Target for this series: a minimum direct gap of 0.92 eV for ZnCdO2 (P3m1), within 0.02 eV, by adjusting the thickness of a film with (11-20) faces. Calculations are done with PBEsol in the unnamed code. Calculations could be carried out only at the following settings: 5.1, 6.8, 8.4 and 10.1 Å.

The series began at 8.4 Å, with a result of 0.75 eV. As the value is too low and the direction is not yet known, a second point was calculated at 5.1 Å. The result was 1.13 eV.

Since the results at 5.1 Å and 8.4 Å bracket the target, 6.8 Å was chosen next. The result was 0.91 eV. The result agrees with the target of 0.92 eV within the tolerance, so no further runs are needed. The search took three runs.